For RbAgO (I4/mmm), the volume per atom is to be brought to 25.371 Å³, within 0.020 Å³, by choice of biaxial strain in the (100) plane. Each run is a calculation with PET-OMat-S in UPET. The set of settings for which results can be obtained is limited to -1.5, -1, -0.5 and 0 %.

Starting at 0 % gives 25.536 Å³. The current result is too high. It is known that stretching a crystal usually gives it more volume. The search therefore moves to -1 %, which yields 25.211 Å³. A straight line through the last two runs reaches the target at about -0.51 %. The nearest available setting is -0.5 %, which gives 25.368 Å³. This meets the target 25.371 Å³ within the tolerance. The search ends, having taken three runs.